The task is to set the biaxial strain in its plane so that the film height of TiSnS4 (single layer) is 2.87 Å, give or take 0.01 Å. We use PBE calculations in Quantum ESPRESSO 7.5. The runs are limited to 0, +1, +2 and +3 %.

The first result, at 0 %, is 2.90 Å. The search started at one end of the range, and the result was too high. That leaves only the settings on one side. I chose +2 % for the next run. The result was 2.84 Å. A straight line through the last two runs reaches the target at about +1.0 %. The nearest setting we can use is +1 %. It gives 2.87 Å. This result is within the tolerance. The search took three runs in total.